Using VASP with PBE+D3(BJ), mean nearest-neighbour distance is calculated candidate by candidate to find which of 12 crystals that contain hafnium reaches 2.6219 Å within 0.0090 Å. The table below lists the known mean atomic mass of every candidate.

```
candidate   structure  mean atomic mass (u)
HfSnSe3S         P3m1                  94.4
Hf2TiSe6        P-3m1                  97.6
HfTiBr6Cl2         P2                  77.7
HfSn3S8          C2/m                  65.9
ZrHfAs2Br2       P2/m                  96.6
ZrHf2Se4S2         Cm                  92.0
ZrHfSe4          P2/m                  97.6
ZrHfTeSe3      P2_1/m                 105.7
Hf3Te2SeS3       C2/m                 107.3
HfSnSe2S2        P2/m                  86.5
HfPt3Se5S3         Pm                 104.6
ZrHfGe2O8        Pmm2                  45.2
```

Earlier results for crystals that contain hafnium indicate that those with a higher mean atomic mass mostly have a larger mean nearest-neighbour distance, which is used to guide the search. Starting with Hf3Te2SeS3 yields 2.6456 Å. A lower mean atomic mass is needed, and ZrHfTeSe3 (105.7 u) is calculated next, returning 2.6975 Å. This departure for ZrHfTeSe3 shows that mean atomic mass does not fully determine the outcome. We continue with the remaining candidates. Next is Hf2TiSe6, whose mean atomic mass of 97.6 u is lower. Its result is 2.6276 Å. With this, the crystal sought is found after three runs.